This search looks for the thickness of a film with (100) faces that brings the ionisation energy of KAg2AsO4 (I-42m) to 5.276 eV, with a tolerance of 0.005 eV, using PBEsol calculations run in the unnamed plane-wave code. The available settings for this search are 5.9, 8.8, 11.8 and 14.7 Å, so the answer has to be taken from these alone.

We begin at 8.8 Å, which yields 5.259 eV.

Because the value lies below the target and the direction is not yet known, we add a run at 5.9 Å. It yields 5.279 eV.

The result is close enough to the target of 5.276 eV, and the search stops after two runs.